### Matching a set minimum direct gap within crystals of space group P6_3/mmc

Which of the 8 crystals of space group P6_3/mmc reaches a minimum direct gap of 5.2 eV, within 0.1 eV, follows from calculations with B3LYP in VASP, run for one candidate at a time. The crystal structures come from an earlier relaxation with a different method, PBE.

The following table lists the mean atomic mass of each candidate, which is already known.

\begin{tabular}{lr}
\hline
candidate & mean atomic mass (u) \\
\hline
AlN & 20.49 \\
GaN & 41.87 \\
SrTiO3 & 36.70 \\
NaAuTe & 115.85 \\
ScInO3 & 41.55 \\
YN & 51.46 \\
ScN & 29.48 \\
ScBiO3 & 60.39 \\
\hline
\end{tabular}

Among crystals of space group P6_3/mmc, a higher mean atomic mass mostly goes with a smaller minimum direct gap, according to earlier results. The search uses this to choose candidates.

ScBiO3 comes first and gives 3.3 eV. The value is too low, so AlN, with a lower mean atomic mass of 20.49 u, comes next and gives 5.2 eV. The crystal therefore fits the target, which ends the search.